Sought here is the biaxial strain in the (0001) plane that gives BaNaBi (P-62m) a minimum direct gap of 0.262 eV within 0.010 eV. The values come from PBE+D3(BJ) in CP2K 2026.2. Prior to these calculations, PBEsol was used to relax the structures. Runs are possible only at 0, +0.75, +1.5 and +2.25 %.

A first calculation at +0.75 % returns 0.336 eV. Since the value is too high and a single run cannot tell the direction, +1.5 % is tried next, giving 0.264 eV. This falls within the tolerance, so the search for 0.262 eV ends with two runs.